## On the biaxial strain in the (0001) plane required for a given mean nearest-neighbour distance in Bi2Sb2Te5Se (R3m)

Using MACE and MACE-MPA-0+D3(BJ), a series of runs was performed on Bi2Sb2Te5Se (R3m) to locate the biaxial strain in the (0001) plane at which its mean nearest-neighbour distance equals 3.0355 Å within 0.0008 Å. Runs can be carried out at -2.25, -1.5, -0.75 and 0 % and at no other settings.

The value obtained at 0 %, the starting point, is 3.0407 Å. The result up to this point is too high. Given that stretching a crystal usually moves its atoms apart, the setting -0.75 % is taken next, and it gives 3.0350 Å.

The result is within the tolerance, so no further runs are needed. The search required two runs in total. By interpolation between the calculated points, the value 3.0355 Å corresponds to approximately -0.684 %.